### Locating a prescribed shear modulus within crystals that contain antimony

Target: a shear modulus of 7 GPa, within 1 GPa. Candidates: 10 crystals that contain antimony. Method: PET-MAD-S 1.6 in UPET, one candidate per run.

The table lists the mean nearest-neighbour distance of every candidate, taken from earlier calculations.

<table>
<tr><th>candidate</th><th>mean nearest-neighbour distance (Å)</th></tr>
<tr><td>MgZn3Sb2S (P4/mmm)</td><td>2.64</td></tr>
<tr><td>BSbAsP (R3m)</td><td>2.14</td></tr>
<tr><td>Li2Be2SbAs (P-6m2)</td><td>2.50</td></tr>
<tr><td>Ga6SbAs3PN (Cm)</td><td>2.30</td></tr>
<tr><td>BiSbTe3 (Cc)</td><td>2.90</td></tr>
<tr><td>In5SbAs3P (Cm)</td><td>2.63</td></tr>
<tr><td>InBSbN (R3m)</td><td>1.88</td></tr>
<tr><td>GaB2SbAs2 (P3m1)</td><td>2.15</td></tr>
<tr><td>Pd4Sb4TeSe3 (R3)</td><td>2.66</td></tr>
<tr><td>AlIn4Sb2P3 (R3m)</td><td>2.58</td></tr>
</table>

Among crystals that contain antimony, a larger mean nearest-neighbour distance has mostly gone with a lower shear modulus in earlier results. The search uses this as a guide. First, BSbAsP is calculated. Result: 27 GPa. The value is too high. The candidate Li2Be2SbAs has a larger mean nearest-neighbour distance, 2.50 Å, and its result is 29 GPa. The result for Li2Be2SbAs runs against the expected trend. The mean nearest-neighbour distance does not fully determine the outcome. Further candidates follow. Since the value is above the target, the search moves to a larger mean nearest-neighbour distance. BiSbTe3, at 2.90 Å, yields 7 GPa. This crystal is the one sought, and the search stops after three runs.